# ZnS (wurtzite): finding the pressure that gives the wanted lattice parameter a

Here we look for a pressure that brings the lattice parameter a of ZnS (wurtzite) to 3.6542 Å. The tolerance is 0.0100 Å. The runs use PBE+rVV10L+U in VASP 6.6.1. The calculations can be done at 0, 4, 8 and 16 GPa. No other settings are available.

We start at 0 GPa. The result is 3.7742 Å.

With the value too high, we look to what we know: pressure usually shortens the lattice parameters. This points to 8 GPa, which gives 3.6580 Å. That falls within the tolerance. We are done after two runs.